We want the biaxial strain in the (0001) plane at which Ti3Co3Si2Ge (P-62m) has a mean nearest-neighbour distance of 2.427 Å, give or take 0.001 Å. The runs below use MACE-MPA-0 in MACE. For this one, runs can be done at -1.6, -0.8, 0, +0.8 and +1.6 % and nowhere in between.

I started at 0 %, which gives 2.420 Å.

The value so far is too low. Since stretching a crystal usually moves its atoms apart, the next setting to try is +0.8 %, and that gives 2.427 Å. The result is within the tolerance around the target, which ends the search after two runs.